# Screening crystals with the rock-salt structure for a chosen shear modulus

Among 13 crystals with the rock-salt structure, we look for one whose shear modulus equals 24.2 GPa to within 1.0 GPa. The shear modulus is calculated with r2SCAN+D3(BJ) in GPAW 26.7.0, one candidate after another. From earlier calculations we already know the mean nearest-neighbour distance of each candidate, as listed in the following table.

| candidate | mean nearest-neighbour distance (Å) |
|---|---|
| AgCl | 2.751 |
| NaF | 2.290 |
| CdS | 2.709 |
| CdSe | 2.822 |
| CsCl | 3.470 |
| KCl | 3.104 |
| ZnSe | 2.641 |
| HgTe | 3.028 |
| RbCl | 3.275 |
| NaH | 2.373 |
| KH | 2.783 |
| CuTe | 2.709 |
| SrTe | 3.333 |

Among crystals with the rock-salt structure, a larger mean nearest-neighbour distance has mostly gone together with a lower shear modulus in earlier results. We use this trend to decide which candidate to try next.

The first candidate is KH, and the calculation gives a shear modulus of 11.7 GPa. As the last result is too low, we pick NaH, whose mean nearest-neighbour distance of 2.373 Å is smaller, and find 23.5 GPa. Since this is within the tolerance of the target, this crystal is the one we were looking for.